## Which of the crystals that contain lanthanum has the density we are after

Among 8 crystals that contain lanthanum, I looked for one with a density of 7.370 g/cm³, within 0.200 g/cm³, calculating one at a time with r2SCAN in the unnamed plane-wave code. Below is the mean atomic mass of each candidate, which was known beforehand.

```
candidate	structure	mean atomic mass (u)
LaMg2Zn2	I4/mmm	63.7
La2Y2Al2O9	P3m1	43.6
La4Pt4Bi3Sb	P-43m	173.7
LaRh2Ge2	I4/mmm	98.0
LaLuO3	Pnma	72.4
NaLaZrHfO6	Cm	52.8
La2Ag17	R-3m	111.1
LaRu2As2	I4/mmm	98.2
```

Earlier results for crystals that contain lanthanum show that those with a higher mean atomic mass mostly have a higher density as well, so I used that to guide the choice. First up was La4Pt4Bi3Sb, with a result of 10.474 g/cm³. The value was above the target. Going to a lower mean atomic mass meant La2Ag17, at 111.1 u, which gave 9.316 g/cm³. That is too high, so the next candidate needed a lower mean atomic mass: LaLuO3, with 72.4 u. It gave 8.212 g/cm³. With the result too high, LaMg2Zn2 came next because of its lower mean atomic mass (63.7 u). It gave 4.602 g/cm³. Unfortunately, the search ended without finding it. What the results and the search rule point to is a mean atomic mass between 63.7 u and 72.4 u, and there is no untested candidate left in that range. The closest value was that of LaLuO3, at 8.212 g/cm³.